Reaching a wanted density in BAs (zinc blende) by adjusting the pressure

Using PBEsol in Quantum ESPRESSO, we search for the pressure at which the density of BAs (zinc blende) equals 5.528 g/cm³ to within 0.020 g/cm³. The only settings at which we can run the calculation are 0, 3, 6, 9 and 12 GPa.

At 0 GPa, the first calculation gives a value of 5.212 g/cm³. So far the result is too low. Physics tells us that pressure raises the density, and following that hint we move to 3 GPa, where the value comes out at 5.319 g/cm³. If we draw a straight line through the last two results, it meets the target at roughly 8.9 GPa. We therefore run at 9 GPa, the closest setting available, and obtain 5.517 g/cm³. That falls within the tolerance, so no further runs are needed, and the search is complete after three runs.